We want to find the strain along [1-100] under uniaxial stress at which Sc2GaInO6 (R3) has a band gap of 3.18 eV, give or take 0.01 eV. To do so, we run calculations with PBEsol in VASP. The calculations can only be carried out at a fixed set of settings, namely -1.5, 0, +1.5 and +3 %.

At 0 %, the starting point, the result is 3.23 eV.

That is too high, and a single run does not show which way to move, so a second run is made at +1.5 %. It gives 3.18 eV. With this, the target of 3.18 eV is met within the tolerance, and no further runs are needed.